We want to find the pressure at which RhIrO4 (Cmmm) has a change in volume per atom of -5.2 %, to within 0.2 %. The calculations are done with PET-OMAD-S in UPET 0.3.1. For this question, only the settings 4, 8, 12 and 16 GPa are open to us in the runs.

At 12 GPa, the first calculation gives -4.1 %. That is too high. With one run we cannot tell which way to go, so a second run is made at 16 GPa. It gives -5.3 %. Since this value is within the tolerance, we stop here, after two runs.